### Screening crystals of space group R3 that contain oxygen for a target longitudinal speed of sound

Calculations with rigid-ion Morse in LAMMPS 22 Jul 2025 were made one candidate at a time to find which of 10 crystals of space group R3 that contain oxygen had a longitudinal speed of sound of 6.504 km/s, with a tolerance of 0.090 km/s. Earlier calculations had already given the volume per atom for every candidate. These values are collected below.

```
candidate,volume per atom (Å³)
ScAl3O6,9.2
ZrTiCo2O6,11.3
MnZnSn2O6,11.7
BaFe2SnO6,12.2
Zn4SiGeSn2O12,10.0
Ca2TiSnO6,12.9
CrFe3O6,9.6
MgZnSiGeO6,9.5
MgZnGe2O6,9.8
Zn4SiGe3O12,9.3
```

For crystals of space group R3 that contain oxygen, earlier work had found that the longitudinal speed of sound tended to be lower when the volume per atom was larger. This served as a guide in choosing candidates.

The first crystal calculated was MgZnGe2O6. Its longitudinal speed of sound came out at 7.433 km/s. Since the result was too high, the search moved to ZrTiCo2O6, a crystal with a larger volume per atom of 11.3 Å³. Its value was 6.658 km/s. A straight line through the last two results put the target at a volume per atom of about 11.6 Å³. Of the candidates left, MnZnSn2O6 came nearest, at 11.7 Å³, and it gave 5.851 km/s. The search concluded after three runs without identifying the crystal. The interval from 11.3 Å³ to 11.7 Å³ was where its volume per atom should have fallen, as judged from the results and the rule that had directed the search. None of the untried candidates had a value in that range. The closest value recorded was 6.658 km/s, belonging to ZrTiCo2O6.